Dependence of the maximum zone-centre phonon frequency without LO shift of BaTiO3 (P4mm) on strain along [001] under uniaxial stress

At which strain along [001] under uniaxial stress does the maximum zone-centre phonon frequency without LO shift of BaTiO3 (P4mm) come to 604.30 cm⁻¹, within 2.00 cm⁻¹? We answer this with PBE calculations in VASP 6.6.1. Calculations are available only at -1.2, 0, +1.2 and +2.4 %.

A first run at -1.2 % returns 556.13 cm⁻¹. At the extreme setting the first result was too low, which leaves settings on one side only. The next run, at 0 %, gave 572.45 cm⁻¹. Drawing a straight line through the last two results gives about +2.3 % for the target. At +2.4 %, the nearest setting available, the result is 604.38 cm⁻¹. This result lies within the tolerance, which ends the search after three runs.